I want to know at what biaxial strain in the (0001) plane the minimum direct gap of GaIn2P3 (P3m1) comes to 0.364 eV, within 0.004 eV, and I determine this from WC calculations run in FLEUR. The geometries come from an earlier relaxation with PBE. My runs are limited to -1, 0, +1 and +2 %.

My first setting was 0 %, which gives 0.328 eV.

This is below the target, but one run alone does not show the trend. The second run, at -1 %, gives 0.365 eV. This is close enough to the target of 0.364 eV, and the search ends after two runs.